How I found the biaxial strain in the (001) plane for a chosen strain normal to the plane in Fe6Co5Ni (Cmmm)

Here the goal is a strain normal to the plane of -1.4 % for Fe6Co5Ni (Cmmm), to within 0.1 %, by adjusting the biaxial strain in the (001) plane. I did the calculations with PBEsol in the unnamed plane-wave code. For this I'm restricted to runs at -1, -0.5, +0.5 and +1 %.

My first run was at -0.5 %, which gives 0.8 %. So far the value is too high. We know that a crystal that is stretched in a plane usually gets thinner across it, so the next setting I tried was +0.5 %. It gave -0.7 %.

A linear estimate from the last two runs gives roughly +0.97 %, so the next run was at +1 %, the closest I can do, with -1.4 %. This is close enough to -1.4 %, so no further runs were needed.